Tuning the shear modulus of SiGe (zinc blende) by share of Si replaced by Sn

This search finds the share of Si replaced by Sn that brings the shear modulus of SiGe (zinc blende) to 50.7 GPa, with a tolerance of 2.0 GPa. All runs were done with PBEsol in GPAW 26.7.0. Only the settings 0, 25, 50, 75 and 100 % can be used here, so any value in between has to be judged from these runs.

Starting at 25 %, we obtain 47.5 GPa. That is too low, and a single run does not tell us which way to move. A second run at 50 % gives 40.8 GPa.

That moved away from the target. We switch to the other side and run at 0 %, which gives 56.3 GPa. The search ends without a match. Settings 0 % and 25 % are adjacent and bracket the target of 50.7 GPa, yet both miss the tolerance. Of the two, 25 % comes closest with 47.5 GPa. Interpolating linearly between them puts the target at roughly 16 %.